Suppose we need the volume per atom of SrTiO3 (cubic perovskite) to be 12.25 Å³, within 0.02 Å³. Calculations with rigid-ion Morse in LAMMPS tell us which strain along [111] under uniaxial stress achieves this. Calculations are available only at the following settings: -2.4, -1.2, 0, +1.2 and +2.4 %.

The first run, at 0 %, gives 12.07 Å³. The value so far is too low. Since stretching a crystal usually gives it more volume, the next setting to try is +1.2 %, which gives 12.16 Å³. From a linear estimate based on the last two runs, the target should be reached near +2.4 %. The closest setting we can use is +2.4 %, and it yields 12.25 Å³. That is close enough to the target of 12.25 Å³, and the search stops.